In this exercise we ask at which pressure the volume per atom of HfSe2 (P4_2/nmc) reaches 23.54 Å³, within 0.03 Å³. We answer the question with PBE calculations in CP2K. The calculations in this exercise can only be run at the following settings: 0, 0.5, 1, 1.5 and 2 GPa.

At 1 GPa, where we start, the calculation gives 23.62 Å³. Since the value is too high and pressure lowers the volume per atom, there is no need to test settings on the other side. The next run, at 1.5 GPa, produces 23.48 Å³. At this point the search stops without success: the settings 1 GPa and 1.5 GPa are adjacent, their results bracket the target of 23.54 Å³, and both lie outside the tolerance. The nearest result belongs to 1.5 GPa and is 23.48 Å³. A straight line through the two points crosses the target near 1.29 GPa.